In this exercise we look among 11 crystals of space group P4/mmm for one with a Fermi velocity of 4.002 ×10⁵ m/s, within 0.400 ×10⁵ m/s. The Fermi velocity is calculated for one candidate at a time with PBE+D3(BJ) in CP2K. The table below lists the mean nearest-neighbour distance of every candidate, taken from earlier calculations.

\begin{tabular}{lr}
\hline
candidate & mean nearest-neighbour distance (Å) \\
\hline
AgAu & 2.85 \\
GaSb & 3.23 \\
InAu & 2.92 \\
CuCl2 & 2.26 \\
CuPbPF & 2.29 \\
AlAuO2 & 2.01 \\
Al2AsN & 2.36 \\
CuAu & 2.69 \\
Na2AgN & 2.21 \\
CaTe3 & 3.14 \\
CdSnS2 & 2.81 \\
\hline
\end{tabular}

Earlier results for crystals of space group P4/mmm show that those with a larger mean nearest-neighbour distance mostly have a higher Fermi velocity, and we use this to guide the choice of candidates.

The first candidate is Na2AgN, and the calculation gives 2.281 ×10⁵ m/s. That falls short of the target, so we move to Al2AsN, which has a larger mean nearest-neighbour distance of 2.36 Å. The calculation gives 3.761 ×10⁵ m/s. That makes this crystal the one sought, and no further candidates need to be checked.